Here we search 9 bismuth-doped crystals that contain sulfur for a substitution energy of 0.5 eV within 0.1 eV. We run rev-vdW-DF2 calculations in VASP 6.6.1, one candidate after the other. The table below lists the distance to the site's neighbours of each candidate, taken from earlier calculations.

<table>
<tr><th>candidate</th><th>crystal structure</th><th>defect</th><th>mean distance to neighbours (Å)</th></tr>
<tr><td>TaW3S8</td><td>Pmm2</td><td>Bi-doped, cell of 24 atoms</td><td>2.651</td></tr>
<tr><td>SnTeS</td><td>P3m1</td><td>Bi-doped, cell of 24 atoms</td><td>2.958</td></tr>
<tr><td>TaWSeS3</td><td>P3m1</td><td>Bi-doped, cell of 36 atoms</td><td>2.956</td></tr>
<tr><td>WMoTe3S</td><td>P-3m1</td><td>Bi-doped, cell of 36 atoms</td><td>2.883</td></tr>
<tr><td>GeSnTeS</td><td>R3m</td><td>Bi-doped, cell of 28 atoms</td><td>3.035</td></tr>
<tr><td>Ga2SeS</td><td>P-6m2</td><td>Bi-doped, cell of 32 atoms</td><td>2.699</td></tr>
<tr><td>W2Mo2Te3S5</td><td>P3m1</td><td>Bi-doped, cell of 36 atoms</td><td>2.928</td></tr>
<tr><td>TiPtSe2S2</td><td>P-3m1</td><td>Bi-doped, cell of 24 atoms</td><td>2.935</td></tr>
<tr><td>Al4TeSe2S</td><td>P3m1</td><td>Bi-doped, cell of 32 atoms</td><td>2.686</td></tr>
</table>

Earlier results for bismuth-doped crystals that contain sulfur suggest a trend: a larger distance to the site's neighbours usually comes with a lower substitution energy. The choice of candidates follows this trend.

1. The search starts at Bi-doped TiPtSe2S2, and the substitution energy we obtain is 1.9 eV.
2. The result is above the target, so the next candidate should have a larger distance to the site's neighbours. We take Bi-doped GeSnTeS, whose distance to the site's neighbours is 3.035 Å, and get 0.5 eV.

This result agrees with 0.5 eV within the tolerance, and the search ends with this crystal after two runs.